### Determination of the biaxial strain in the (001) plane at which NaTaO3 (cubic perovskite) reaches a target mean nearest-neighbour distance

Objective: find the biaxial strain in the (001) plane at which the mean nearest-neighbour distance of NaTaO3 (cubic perovskite) reaches 2.160 Å within 0.001 Å. Each run is an r2SCAN calculation in VASP. Runs are available only at the following settings: 0, +1, +2 and +3 %.

First run: setting 0 %, result 2.138 Å. Because stretching a crystal usually moves its atoms apart, and the value obtained so far is too low, the search moves to +2 %. This run gives 2.153 Å. From a linear estimate the target lies at about +2.9 %. At +3 %, the nearest available setting, the value is 2.161 Å. This meets the target: at +3 % the value is 2.161 Å. The search used three runs.